At which biaxial strain in the (0001) plane does the mean nearest-neighbour distance of CdAs2O6 (P-31m) reach 1.9195 Å, within 0.0010 Å? We answer this with PBEsol calculations in VASP. We can only run the calculation at 0, +1, +2 and +3 %. No other settings are available.

Our first calculation is at +1 %. It yields 1.9107 Å. From physics we know that stretching a crystal usually moves its atoms apart. The current value is too low, so we move to +2 %. The result is 1.9197 Å. It is within the tolerance. So two runs were enough to reach the target. An interpolation between the runs puts exactly 1.9195 Å at about +1.98 %.